## Matching a required Young's modulus within crystals of space group Pmm2 that contain iridium

This memo records a search among 13 crystals of space group Pmm2 that contain iridium for a Young's modulus of 145.31 GPa within 10.00 GPa, calculating one candidate at a time with MACE-MPA-0 in MACE.

Mean nearest-neighbour distance for each candidate, from earlier calculations:

| candidate | mean nearest-neighbour distance (Å) |
|---|---|
| NiIrSiGe | 2.435 |
| Cu3Ir | 2.600 |
| NiCu2Ir | 2.563 |
| NiIrSi2 | 2.367 |
| PtIrWMo | 2.740 |
| Al4Ni2PtIr | 2.515 |
| AgIrW2 | 2.753 |
| PtIrRuW | 2.718 |
| PtIrW2 | 2.748 |
| Ni3Ir | 2.547 |
| NbMnNiIr | 2.636 |
| Al4Ni2CuIr | 2.499 |
| AgPt2IrMo4 | 2.732 |

Within crystals of space group Pmm2 that contain iridium, earlier results link a larger mean nearest-neighbour distance to a higher Young's modulus in most cases. The selection relies on this.

Starting with AgIrW2, the calculated Young's modulus is 225.63 GPa. The result is above the target, so the next candidate has a smaller mean nearest-neighbour distance: Cu3Ir, at 2.600 Å. It gives 150.40 GPa. This is the crystal sought, and the search ends.